**Selecting from crystals that contain aluminium by their maximum instantaneous d-shell moments**

The task is to find, among 17 crystals that contain aluminium, one whose maximum instantaneous d-shell moment is 0.730 μB within 0.080 μB. Candidates are calculated one by one with PBEsol+DMFT, using w2dynamics. Geometries were taken from an earlier relaxation with r2SCAN. DMFT describes the paramagnet at 600 K. The table that follows lists the maximum lasting d-shell moment of each candidate, taken from earlier calculations.

| candidate | structure | max. lasting moment of a d shell (μB) |
|---|---|---|
| Nb4Al3 | P6/mmm | 0.18 |
| Al10WMo | P312 | 0.07 |
| TiAl3 | Pmmm | 0.17 |
| VAl | Cmmm | 0.27 |
| Al3CoNiRu | P3m1 | 0.20 |
| TiAl3Ni2 | P-3m1 | 0.15 |
| MnAlCdAgO4 | I-4 | 4.81 |
| Al2Ni3Pt3 | Fmmm | 0.25 |
| AlPd7 | Fm-3m | 0.08 |
| AlPd3 | Cu3Au type | 0.04 |
| AlNi | R-3m | 0.04 |
| Al2Ni5Pt | I4/mmm | 0.18 |
| AlGaFe2Co4 | P4/nmm | 2.59 |
| AlCo2AgTe4 | I-42m | 1.09 |
| Ta2Al3Rh | P6_3/mmc | 0.06 |
| TiNbAl6 | P4/mmm | 0.19 |
| NbAl | P4/mmm | 0.09 |

Earlier results for crystals that contain aluminium show that those with a larger maximum lasting d-shell moment mostly have a larger maximum instantaneous d-shell moment. This trend guides the choice of candidates.

A first calculation, for Al3CoNiRu, yields a maximum instantaneous d-shell moment of 1.341 μB. Since the value exceeds the target, the search moves to AlPd3, whose maximum lasting d-shell moment of 0.04 μB is smaller. Its result is 0.697 μB. The crystal sought is therefore this one, found within the tolerance of the target after two runs.